## Determination of the share of Br replaced by Cl at which CsLiBr2 (P4/nmm) attains a specified lattice parameter c

The share of Br replaced by Cl at which the lattice parameter c of CsLiBr2 (P4/nmm) reaches 9.603 Å, within 0.030 Å, is sought. It is determined by calculations with PBE in GPAW. The available settings are restricted to 0, 25, 50, 75 and 100 %.

The first run, at 50 %, gives 9.738 Å. Too high a value is obtained, and with one run alone the direction cannot be judged. A second run at 100 % gives 9.621 Å. The result agrees with the target, 9.603 Å, to within the tolerance. The search is therefore stopped.